Which of these 11 crystals that contain boron has a volume per atom of 21.1 Å³, within 0.5 Å³? I answered this with PBE calculations in VASP, one candidate after another.

Below are the candidates with their known mean atomic mass.

| candidate | mean atomic mass (u) |
|---|---|
| B3C2 (Cmmm) | 11.29 |
| BP (R-3m) | 20.89 |
| BP2 (P-3m1) | 24.25 |
| Sr2SnB6 (Fm-3m) | 39.87 |
| Sc2BSb3 (Cmc2_1) | 77.67 |
| InB3 (R-3m) | 36.81 |
| Zr7B (Fm-3m) | 81.17 |
| NaB3 (Cu3Au type) | 13.86 |
| ScB2P3 (P4/mmm) | 26.58 |
| SrPtB2 (P4/mmm) | 76.08 |
| BN2 (Pnnm) | 12.94 |

In earlier results for crystals that contain boron, the mean atomic mass and the volume per atom mostly rise together, with a higher mean atomic mass usually meaning a larger volume per atom. This guides my choice.

The first candidate is B3C2, and its volume per atom comes out as 8.0 Å³.

The result is too low. Next is SrPtB2, whose mean atomic mass is higher at 76.08 u, and it gives 16.2 Å³.

That is too low, so I take a crystal with a higher mean atomic mass: Zr7B, with 81.17 u. It gives 21.0 Å³.

So this is the one, found after three runs.